Calculations with PBEsol in VASP were used to establish at which biaxial strain in the (001) plane the density of Co3SiSn3 (Cm) comes to 8.21 g/cm³, with a tolerance of 0.01 g/cm³. No settings other than -1, 0, +1 and +2 % are accessible in the calculations.

The search was started at 0 %, where a value of 8.19 g/cm³ was obtained.

It is known that stretching a crystal usually lowers its density. Because the current value is too low, -1 % was chosen next, and it yielded 8.25 g/cm³. It was found that 8.21 g/cm³ falls between the results for -1 % and 0 %, which are neighbouring settings, while neither result is within the tolerance. The search was therefore ended without a match. 0 % is the closest, at 8.19 g/cm³. A linear estimate places the target at about -0.3 %.